The question was which of 13 crystals of four elements had an effective electron mass of 0.341 mₑ, within 0.010 mₑ. It was answered by PBEsol calculations in VASP, one candidate after another. The minimum direct gap of each candidate was known from earlier calculations and is listed below.

```
candidate     structure  minimum direct gap (eV)
Si8GeSnC10          R3m                     2.41
YSc2InO6             Cm                     3.31
BaSc2Si2O8          P-3                     4.67
Sc2Al3In3O12         R3                     3.11
CaH12I2O6          P321                     3.31
Zr2SnPb3O9           Pm                     2.73
Mg2Pb2SeS3         P3m1                     1.81
Zn6TeSe3S2           Pm                     0.90
HfSiGe2O8          P2/m                     1.85
YAlGa2N4          I-4m2                     0.60
BaHfIn2O6        P4/mmm                     1.73
NaAs3H2O9           P-1                     2.80
HgSiH2O4         Pmc2_1                     0.82
```

For crystals of four elements, earlier results indicated that the effective electron mass is mostly larger where the minimum direct gap is larger. This was used to pick candidates. First, CaH12I2O6 was calculated, giving 0.366 mₑ. To bring the value down, a smaller minimum direct gap was needed. Sc2Al3In3O12, with a minimum direct gap of 3.11 eV, came next and gave 0.342 mₑ. This was the crystal that had been looked for, and the search ended after two runs.